At which biaxial strain in the (100) plane does the mean nearest-neighbour distance of Pt5RuSiGe2 (Pm) reach 2.4376 Å, within 0.0008 Å? This was determined by PET-OMat-S calculations in UPET. Results can be obtained at -2, -1, 0, +1 and +2 %, but not at intermediate or further settings.

The value obtained at 0 %, the starting point, is 2.4453 Å. The result up to this point is too high. Given that stretching a crystal usually moves its atoms apart, the setting -1 % is taken next, and it gives 2.4379 Å. This agrees with the target of 2.4376 Å within the tolerance, and the search ends after two runs.